This search asks which pressure gives KYS2 (R-3m) a mean nearest-neighbour distance of 2.7954 Å, with a tolerance of 0.0040 Å. The answer comes from a series of calculations with PBE in CP2K. Only 0, 2, 4 and 6 GPa are available as settings for the runs, and any answer must be chosen from among them.

To get started, we calculate at 0 GPa and obtain 2.8825 Å. With a value that is too high, we can use what physics tells us to pick the next setting. In this case pressure usually brings the atoms closer together, which points toward 2 GPa, and that setting gives 2.8483 Å.

A linear estimate from the last two runs points to roughly 5.1 GPa. The nearest setting we can use is 6 GPa, which gives 2.7949 Å. That result is close enough to the target, 2.7954 Å, and the search ends after three runs.